Selecting from films with (11-20) faces that contain selenium by ionisation energy

Among 12 films with (11-20) faces that contain selenium, one with an ionisation energy of 6.041 eV (tolerance 0.070 eV) is sought. The ionisation energy is calculated candidate by candidate using r2SCAN in VASP. Before these calculations, the structures had been relaxed using PBE. The candidates and their band gap, taken from earlier calculations, are shown below.

```
candidate          crystal structure                    film  band gap (eV)
Pb2TeSe(11-20)                  R-3m                   4.5 Å           1.59
Be3Se2O(11-20)                     –  11 Å, O at the surface           3.76
Li3LaSeC(11-20)                 P3m1                  10.1 Å           1.23
ZnCdSeS(11-20)                  P3m1                   4.1 Å           2.92
SnPb2SeS2(11-20)                P3m1                   8.5 Å           1.27
MgZnSeS(11-20)                  P3m1                   8.1 Å           3.13
Ge2SnTeSe2(11-20)               P3m1                   8.3 Å           0.96
Pb5SeS4(11-20)                  R-3m                   8.6 Å           1.61
Cd2SeS(11-20)                   R-3m                   4.0 Å           1.38
Zn4CdSe5(11-20)                  R3m                   8.2 Å           2.13
MgPbTeSe(11-20)                  R3m                   6.4 Å           1.01
Cd3SeS2(11-20)                  P3m1                   8.5 Å           1.95
```

For films with (11-20) faces that contain selenium, previous results suggest that the ionisation energy is mostly higher when the band gap is larger, and the candidates are chosen with this in mind. The first calculation, for ZnCdSeS(11-20), gives an ionisation energy of 6.373 eV. This is too high, so a crystal with a smaller band gap is tried next: Zn4CdSe5(11-20), whose band gap is 2.13 eV. It gives 6.034 eV. That matches the target of 6.041 eV, and the search stops after two runs.